**The band gap across crystals that contain zinc and the search for a target value**

Using HSE06 in VASP 6.6.1, we calculate the band gap of 15 crystals that contain zinc one by one until a value of 4.1 eV, within 0.1 eV, is found. Prior to these calculations, the structures were relaxed with PBEsol. The following table gives the mean atomic mass, which is known for all candidates.

```
candidate            mean atomic mass (u)
MgZn2CdS4 (R3m)                     49.46
ZnPbTeSe (R3m)                     119.79
MgZnCd2Te4 (P-42m)                 103.11
Zn3Si2GeC3S3 (P31m)                 38.10
Mg2ZnSnO4 (I4mm)                    37.09
MgZnO2 (Pmn2_1)                     30.42
Mg3ZnO4 (Pm-3m)                     25.29
MgZnSe2 (P6_3mc)                    61.91
ZnCdTeSe (P3m1)                     96.09
ZnIn6SiN8 (Pm)                      55.90
ZnWSe4 (P-42_1m)                    94.18
Zn3SiGe2C3S3 (P31m)                 41.81
MgZnSi2O6 (R3)                      24.18
ZnS (P6_3/mmc)                      48.72
ZnCdHg2Te4 (Cm)                    136.17
```

Earlier results for crystals that contain zinc show a tendency for the band gap to be smaller when the mean atomic mass is higher. This is used to guide the selection. A first calculation for ZnS yields 2.4 eV. Since the result is too low, the next candidate should have a lower mean atomic mass. We choose MgZnSi2O6, with 24.18 u, and obtain 6.7 eV. A linear estimate from the last two results places the target near a mean atomic mass of 39.02 u. The closest remaining candidate is Zn3Si2GeC3S3 (38.10 u), which yields 2.4 eV. A straight line through the last two results puts the target at a mean atomic mass of about 32.60 u. Of the crystals left, MgZnO2 comes nearest, with 30.42 u, and gives 3.6 eV. From the last two results, a linear estimate suggests a mean atomic mass of about 27.22 u. We therefore calculate Mg3ZnO4, whose mean atomic mass of 25.29 u is the closest left, and obtain 4.1 eV. This crystal matches the target of 4.1 eV within the tolerance and is the one that was looked for.